We sought, among 12 crystals that contain zinc, a crystal with a formation energy of -0.9893 eV/atom, within 0.0400 eV/atom. The formation energy was calculated for one candidate at a time with PET-OMAD-S in UPET 0.3.1.

Each candidate's mean nearest-neighbour distance is already known from earlier calculations, and the values are tabulated as follows.

```
candidate	structure	mean nearest-neighbour distance (Å)
Ti6ZnSn	P-6m2	2.8419
MgSc4ZnS8	F-43m	2.4301
Zn2Cd2Te3S	Pm	2.5673
Zn2PbSbP	P4mm	2.6660
ZnAu3	Cu3Au type	2.8359
Zn3CdTeSe2S	Cm	2.4376
Mg2Zn3SeS4	R3m	2.3548
Zn3Pb3TeS5	P3m1	2.4749
Zn4HgAs3	P4/mmm	2.6170
Zn2PdPt	Pmmm	2.6388
Zn2Hg2Te3S	Pm	2.5688
Zn5Te2Se2S	R3m	2.4550
```

Earlier results for crystals that contain zinc show that those with a larger mean nearest-neighbour distance mostly have a higher formation energy, and this trend was used to guide the choice of candidates.

The calculation for Zn2PbSbP, the first candidate, gives 0.0792 eV/atom. This is too high, so a crystal with a smaller mean nearest-neighbour distance was chosen next: Mg2Zn3SeS4, with a mean nearest-neighbour distance of 2.3548 Å. It gives -1.0166 eV/atom. This is the crystal sought, identified after two runs.